# Finding a target mean nearest-neighbour distance among crystals that contain hafnium

Which of 17 crystals that contain hafnium has a mean nearest-neighbour distance of 2.547 Å, within 0.020 Å? To find out, the mean nearest-neighbour distance is calculated with rev-vdW-DF2 in Quantum ESPRESSO 7.5 for one candidate at a time.

As a guide, the following table lists the known mean atomic mass of each candidate.

| candidate | structure | mean atomic mass (u) |
|---|---|---|
| Hf2Si4Ge3C3 | P3m1 | 60.3 |
| Hf3TiTe6Se2 | P3m1 | 125.6 |
| HfWS4 | P-6m2 | 81.8 |
| HfPtS4 | P2/m | 83.6 |
| HfMoTe2S2 | P3m1 | 99.0 |
| ZrHf4Se10 | P-3m1 | 106.3 |
| Hf3Te2Se2S2 | C2/m | 112.5 |
| HfSi4Ge4C | R3m | 59.3 |
| Hf4TiSnS12 | P-1 | 70.3 |
| HfTe2 | CdI2 type | 144.6 |
| HfTeSe | P-3m1 | 128.4 |
| ZrHf2S6 | P-3m1 | 71.2 |
| HfGeTe4 | Cmc2_1 | 126.9 |
| Hf2WTe3S3 | Cm | 113.3 |
| Hf3Ge2Pb3C4 | P3m1 | 112.5 |
| ZrHfS4 | C2/m | 66.3 |
| Hf2TiS6 | C2/m | 66.4 |

We know from earlier results that, within crystals that contain hafnium, a higher mean atomic mass usually comes with a larger mean nearest-neighbour distance, and we let this guide the choice.

1. The search opens with Hf4TiSnS12, which gives 2.513 Å.
2. Since the value is too low, we choose ZrHf2S6, which has a higher mean atomic mass of 71.2 u. The calculation yields 2.555 Å.

Since the result falls within the tolerance, the search ends with this crystal.